### Screening crystals that contain indium for a target effective electron mass

Among 11 crystals that contain indium, which one has an effective electron mass of 0.083 mₑ to within 0.010 mₑ? I find out by calculating candidates one by one with r2SCAN, in the unnamed plane-wave code.

The minimum direct gap of each candidate is known from earlier calculations and is listed below.

<table>
<tr><th>candidate</th><th>structure</th><th>minimum direct gap (eV)</th></tr>
<tr><td>InCd2AgSe4</td><td>I-42m</td><td>0.67</td></tr>
<tr><td>AlGa2InO6</td><td>P-3m1</td><td>2.95</td></tr>
<tr><td>ScGa2InS6</td><td>P-3m1</td><td>0.37</td></tr>
<tr><td>In5As3P2</td><td>Imm2</td><td>0.39</td></tr>
<tr><td>In2Si2O7</td><td>Fd-3m</td><td>3.16</td></tr>
<tr><td>LuYIn2O6</td><td>Imm2</td><td>2.80</td></tr>
<tr><td>Ga3In2N5</td><td>R3m</td><td>0.53</td></tr>
<tr><td>Zn4AlInO7</td><td>P6_3/mmc</td><td>1.78</td></tr>
<tr><td>Zn2AlInO5</td><td>P6_3/mmc</td><td>2.15</td></tr>
<tr><td>Ga2In5P7</td><td>R3m</td><td>0.98</td></tr>
<tr><td>GaInC3N6</td><td>R3c</td><td>2.51</td></tr>
</table>

Among crystals that contain indium, a larger minimum direct gap has mostly gone with a larger effective electron mass in earlier results. I let this guide which candidate to try.

A first calculation, for AlGa2InO6, gives an effective electron mass of 0.275 mₑ.

The value exceeds the target. Next comes Zn2AlInO5, with a smaller minimum direct gap of 2.15 eV, and it gives 0.284 mₑ.

This goes against the rule: Zn2AlInO5 lies further from the target than before. So minimum direct gap alone does not settle the matter, and I continue. To bring the value down I take InCd2AgSe4, whose minimum direct gap of 0.67 eV is smaller. It yields 0.079 mₑ.

This crystal fits 0.083 mₑ, and it ends the search after three runs.